The effective hole mass of crystals of three elements: a search for a given value

The question was which of 11 crystals of three elements had an effective hole mass of 0.563 mₑ, within 0.020 mₑ. The effective hole mass was calculated for one candidate at a time with HSEsol in VASP. For each candidate, the band gap from earlier calculations is collected in the table below.

```
candidate,structure,band gap (eV)
Zn3HgSe4,P-4m2,1.5
ZnBeS2,Pmc2_1,4.2
CsNa2Sb,Heusler,1.2
CsNa2P,Heusler,1.5
CsNa2As,Heusler,1.3
LiGaS2,I-42d,4.3
TiNiGe,half-Heusler,0.9
YGaO3,R3c,5.8
ZnBeTe2,Pmc2_1,2.3
CsNa2Bi,Heusler,0.6
GaAuS2,I-42d,1.0
```

Previous results for crystals of three elements indicated that the band gap and the effective hole mass mostly rose together, with a larger band gap usually meaning a larger effective hole mass. This informed the selection.

1. The search began with CsNa2P, which gave 0.332 mₑ.
2. Since the result was too low, the next candidate was chosen with a larger band gap. This was ZnBeTe2 (2.3 eV), which gave 0.339 mₑ.
3. The value fell short of the target, and ZnBeS2, whose band gap of 4.2 eV was larger, was calculated next. It gave 0.567 mₑ.

The search therefore ended with this crystal, which came within the tolerance of the target.